The aim is the strain along [100] under uniaxial stress at which HfTi4N5 (I4/m) has a mean nearest-neighbour distance of 2.1045 Å, to within 0.0009 Å. Calculations use PET-OMat-S in UPET. The choice is limited to -2.4, -1.6, -0.8 and 0 %, since calculations are possible at these settings and at no others.

A first run at 0 % yields 2.1126 Å.

It is known that stretching a crystal usually moves its atoms apart. Because the current value is too high, the next run used -1.6 % and obtained 2.1046 Å. Since the result is within the tolerance, the search ends.